The aim is to find the pressure at which the mean nearest-neighbour distance of Os (hcp) comes to 2.667 Å, within 0.001 Å, using PBEsol calculations in VASP. The accessible settings are limited to 0, 1.5, 3 and 6 GPa, and no intermediate values can be run.

The first run, at 0 GPa, gives 2.670 Å.

So far the result is too high, and pressure usually brings the atoms closer together. This points to 1.5 GPa as the next setting, which yields 2.667 Å. That result lies within the tolerance, so the search stops here after two runs.